Finding the biaxial strain in its plane at which BiSb3Te6 (single layer) reaches a set electron affinity

For BiSb3Te6 (single layer) I look for the biaxial strain in its plane that brings the electron affinity to 4.48 eV, give or take 0.01 eV, using PBEsol+D3(BJ) in VASP 6.6.1. The geometries come from an earlier relaxation with PBEsol. Runs are possible at 0, +0.5, +1 and +1.5 % only, so I have to work with those points.

The first setting I try is 0 %. Result: 4.32 eV. The first run already sat at an end of the available settings and gave a value that is too low. Only one direction is left to try. I took +1 %, which gives 4.48 eV. That is within the tolerance, so I stop here after two runs.